Using MS2 in GPAW 26.7.0, I compute the band gap of one candidate after another among 11 crystals that contain rubidium until one is at 0.5 eV to within 0.1 eV. The crystal structures had been relaxed with PBEsol before these calculations.

For each candidate I already have the mean atomic mass:

```
candidate   structure  mean atomic mass (u)
RbScO2           R-3m                  40.6
RbGeCl3        P2_1/m                  52.9
Rb2KFeF6        Fm-3m                  38.0
Rb2GaAuF6       Fm-3m                  55.2
Rb4MoS4         P-43m                  62.9
CsRbSnCl6       F-43m                  61.1
RbZnBr3      P6_3/mmc                  78.1
Rb2TeSe4         C2/m                  87.8
Rb3Bi           Fm-3m                 116.3
CsRbSiI5Br       Imm2                 106.8
CsRbZn2Br6      P-6m2                  82.9
```

For crystals that contain rubidium, earlier results suggest that when the mean atomic mass is higher, the band gap is mostly smaller. That guides my next pick.

I started with Rb2GaAuF6 and got 0.8 eV. Above target. Next candidate: Rb4MoS4, mean atomic mass 62.9 u, which is higher. It gives 1.0 eV. Against the rule of thumb, Rb4MoS4 took the result further from the target, which shows the mean atomic mass is not all that matters. To bring the value down I chose RbZnBr3, whose mean atomic mass of 78.1 u is higher. Its result is 3.5 eV. I expected RbZnBr3 to come closer, but it moved away. The mean atomic mass does not tell the whole story. To bring the value down I chose Rb3Bi, whose mean atomic mass of 116.3 u is higher. Its result is 0.5 eV. Close enough to 0.5 eV. This is the one.